We want to find the biaxial strain in the (001) plane at which the volume per atom of ZnS (zinc blende) comes to 19.609 Å³, to within 0.030 Å³, using PBEsol calculations in GPAW. We can run the calculation at -1.5, 0, +1.5 and +3 %, but not at settings between these values.

At 0 %, the starting point, the result is 19.192 Å³. Our current value was too low. Physics helps here: stretching a crystal usually gives it more volume. That fixes the side of the next setting, +1.5 %, and the run there gave 19.407 Å³. From a linear estimate through the last two points, the target lies near +2.9 %. We ran the closest available setting, +3 %, and obtained 19.598 Å³. This lies close enough to the target value of 19.609 Å³, so no further runs are needed.